Which of 12 crystals of space group Pna2_1 has a minimum direct gap of 2.68 eV, within 0.20 eV? To answer this, the minimum direct gap is calculated candidate by candidate at the r2SCAN level using VASP 6.6.1. The candidates are listed below together with their mean nearest-neighbour distance, as obtained in earlier calculations.

\begin{tabular}{lr}
\hline
candidate & mean nearest-neighbour distance (Å) \\
\hline
CdAs2 & 2.4844 \\
CdP2 & 2.2952 \\
ScAlN2 & 1.9339 \\
ScInN2 & 2.1200 \\
CdTiO3 & 1.9928 \\
AlAgO2 & 1.9040 \\
GaInN2 & 2.0011 \\
ZnSnN2 & 2.0510 \\
Al2O3 & 1.7966 \\
LiAlO2 & 1.8132 \\
LiInSe2 & 2.5621 \\
MgSiN2 & 1.8212 \\
\hline
\end{tabular}

Earlier results for crystals of space group Pna2_1 indicate that those with a larger mean nearest-neighbour distance mostly have a smaller minimum direct gap, and this trend guides the choice of candidates.

For the first candidate, CdAs2, the calculated minimum direct gap is 1.23 eV. As this falls short of the target, a crystal with a smaller mean nearest-neighbour distance is chosen next: CdP2, with 2.2952 Å, which gives 1.95 eV. From a linear estimate through the last two points, the target should lie at a mean nearest-neighbour distance of approximately 2.1034 Å. We therefore calculate ScInN2 (2.1200 Å), the nearest remaining candidate, obtaining 2.59 eV. The target is reproduced within the tolerance, and this crystal is accordingly selected.